**Picking a crystal from crystals that contain hydrogen by its band gap**

This page records a search among 10 crystals that contain hydrogen for a band gap of 3.627 eV (tolerance 0.200 eV). Calculations were done one by one with PBE in GPAW 26.7.0. Before these calculations, the structures had been relaxed with PBEsol.

The candidates, with their known mean atomic mass:

```
candidate,structure,mean atomic mass (u)
Cu4HN,P-43m,45
TiWH2O6,R3,33
LiHS,Pmc2_1,13
Mg4H7F,Amm2,10
CdGeH2O4,Pm,31
HfWH2O6,R-3,46
MgMoH2O5,P-1,22
BaV2Cu3H2O10,C2/m,33
AlFe3H,Pm-3m,39
TiNbH4,R-3m,24
```

I chose the next candidate using a trend from earlier results for crystals that contain hydrogen: where the mean atomic mass is higher, the band gap is mostly smaller.

First candidate: TiNbH4, with 0.000 eV. That is too low, so next is a crystal with a lower mean atomic mass: Mg4H7F, with 10 u. It gives 3.917 eV. A straight line through the last two results puts the target at a mean atomic mass of about 11 u. The nearest candidate left is LiHS (13 u), and it gives 3.524 eV. This crystal fits the target within the tolerance, and I stopped the search after three runs.